Crystals that contain ruthenium with a given density of states near the Fermi level

Which of 15 crystals that contain ruthenium has a density of states near the Fermi level of 0.579 states/eV per atom, within 0.030 states/eV per atom? The density of states near the Fermi level is calculated for one candidate at a time with PBE in CP2K. Earlier calculations give the following mean nearest-neighbour distances for the candidates.

```
candidate	structure	mean nearest-neighbour distance (Å)
V3RuO6	R3m	1.7596
CoRuSi4	P4/mmm	2.3385
Nb3Al3Ru2	Pmm2	2.6747
Ta4Al3Ru	Im-3m	2.7741
Nb3V3Ru2	R3m	2.6538
Ni2RuSi6	P-3m1	2.3729
NiPt2RuGe4	Pm	2.4819
AlCuIrRu	P4mm	2.5637
CoNiRuSi6	Imm2	2.3405
TaRu	P4/mmm	2.7508
Ru2Pb2N3F3	Fmm2	2.1225
NiRuGe4	R-3m	2.5219
LiIn2Ru	Heusler	2.8386
PdRuGe	half-Heusler	2.5221
TiTaCoRu	P4mm	2.6506
```

In earlier results for crystals that contain ruthenium, those with a larger mean nearest-neighbour distance mostly showed a higher density of states near the Fermi level. Candidates are chosen with this in mind.

Calculation begins with TaRu, whose density of states near the Fermi level is 0.974 states/eV per atom. Too high, so the search turns to a smaller mean nearest-neighbour distance, choosing CoRuSi4 (2.3385 Å), which gives 0.458 states/eV per atom. The last two results, joined by a straight line, point to a mean nearest-neighbour distance near 2.4352 Å. Among those left, NiPt2RuGe4 at 2.4819 Å is closest, and it gives 0.366 states/eV per atom. NiPt2RuGe4 moves the result away from the target, so more than mean nearest-neighbour distance matters. Since the value is too low, Nb3Al3Ru2 follows, with its larger mean nearest-neighbour distance of 2.6747 Å. The result is 0.583 states/eV per atom. It is thus the crystal sought, found after four runs.